Looking through crystals that contain manganese for the required maximum atomic spin moment

This search covers 11 crystals that contain manganese. The target is a maximum atomic spin moment of 4.615 μB, with a tolerance of 0.100 μB, and I calculate the candidates singly with PBEsol in PySCF.

Here are the known values of the density of states near the Fermi level for the candidates, taken from earlier calculations.

```json
[
  {"candidate": "MnFeCo3Ni3 (P-4m2)", "DOS within 0.2 eV of the Fermi level (states/eV per atom)": 1.082},
  {"candidate": "MnFe3 (P4/mmm)", "DOS within 0.2 eV of the Fermi level (states/eV per atom)": 0.947},
  {"candidate": "MnW (Cmmm)", "DOS within 0.2 eV of the Fermi level (states/eV per atom)": 0.799},
  {"candidate": "MnNiO2 (P4/mmm)", "DOS within 0.2 eV of the Fermi level (states/eV per atom)": 0.548},
  {"candidate": "MnTe (rock salt)", "DOS within 0.2 eV of the Fermi level (states/eV per atom)": 0.625},
  {"candidate": "MnO (rock salt)", "DOS within 0.2 eV of the Fermi level (states/eV per atom)": 0.463},
  {"candidate": "MnNi3 (Cu3Au type)", "DOS within 0.2 eV of the Fermi level (states/eV per atom)": 0.964},
  {"candidate": "Mn2Cu2AsP (P4mm)", "DOS within 0.2 eV of the Fermi level (states/eV per atom)": 0.272},
  {"candidate": "MnW (CsCl type)", "DOS within 0.2 eV of the Fermi level (states/eV per atom)": 1.431},
  {"candidate": "Mn3Ge (P6_3/mmc)", "DOS within 0.2 eV of the Fermi level (states/eV per atom)": 1.043},
  {"candidate": "MnAu (CsCl type)", "DOS within 0.2 eV of the Fermi level (states/eV per atom)": 0.552}
]
```

I used a trend from earlier results for crystals that contain manganese. Those with a higher density of states near the Fermi level mostly have a smaller maximum atomic spin moment.

Starting with MnTe, I get 4.480 μB for the maximum atomic spin moment.

The value is below the target. I therefore chose MnNiO2, with its lower density of states near the Fermi level of 0.548 states/eV per atom, and got 4.336 μB.

For MnNiO2 the value moved the wrong way, contrary to what the rule of thumb suggests. So the density of states near the Fermi level does not decide everything, and I carry on. Since the result is too low, I moved to MnO, whose density of states near the Fermi level is lower at 0.463 states/eV per atom. The result is 4.546 μB.

I therefore ended the search here, since this is the crystal I set out to find.